Goal: find which of 11 lead-doped crystals has a change in volume per atom of 2.51 %, within 0.10 %. Candidates are calculated one at a time with PET-OMat-S+D3(BJ) in UPET. For each candidate, the distance to the site's neighbours from earlier calculations is listed below.

```
candidate    crystal structure                                                                defect  mean distance to neighbours (Å)
Ga2In2Te3S                P3m1                                            Pb-doped, cell of 32 atoms                           2.9455
Al4SeS3                   P3m1                                            Pb-doped, cell of 32 atoms                           2.9226
ZnS                     P6_3mc                                            Pb-doped, cell of 32 atoms                           2.7116
AlGa2InO6                   R3                                            Pb-doped, cell of 40 atoms                           2.2127
Sc2InN3                   Immm                                            Pb-doped, cell of 30 atoms                           2.3700
ScInSi2O7                   C2                                            Pb-doped, cell of 44 atoms                           2.4261
GaIn3Sb2As2               P3m1                                            Pb-doped, cell of 32 atoms                           2.8377
CsCuO                     Cmcm                                            Pb-doped, cell of 36 atoms                           2.2367
SbI3                       R-3  Pb-doped, −0.5% biaxial strain in the (0001) plane, cell of 32 atoms                           3.1822
YPtSb             half-Heusler                                            Pb-doped, cell of 24 atoms                           2.8670
GaInSeS                    R3m                                            Pb-doped, cell of 28 atoms                           2.7175
```

Earlier results show that for lead-doped crystals the distance to the site's neighbours and the change in volume per atom mostly move in opposite directions: a larger distance to the site's neighbours, a smaller change in volume per atom. The choice follows this rule.

We start with Pb-doped Ga2In2Te3S. Its change in volume per atom comes out as 0.63 %. Since the value is too low, we pick Pb-doped Sc2InN3, whose distance to the site's neighbours is smaller at 2.3700 Å. The result is 2.47 %. This is the crystal that was looked for, and the search ends.